Setting biaxial strain in the (0001) plane so that ZnSiN2 (P3m1) has the wanted maximum zone-centre phonon frequency without LO shift

Target: a maximum zone-centre phonon frequency without LO shift of 1004.60 cm⁻¹ for ZnSiN2 (P3m1), with a tolerance of 1.00 cm⁻¹. The setting to vary is the biaxial strain in the (0001) plane, and the calculations use vdW-DF-cx in SIESTA 5.4.2. Only the settings -0.75, 0, +0.75 and +1.5 % are available, so the search is limited to these values.

Run one is at +0.75 %. It gives 986.64 cm⁻¹. Since the value is too low and one run cannot tell the direction, we also run at -0.75 %. The result is 1005.24 cm⁻¹.

This is within the tolerance, so the search ends here. Interpolation between the runs puts the exact value of 1004.60 cm⁻¹ at roughly -0.698 %.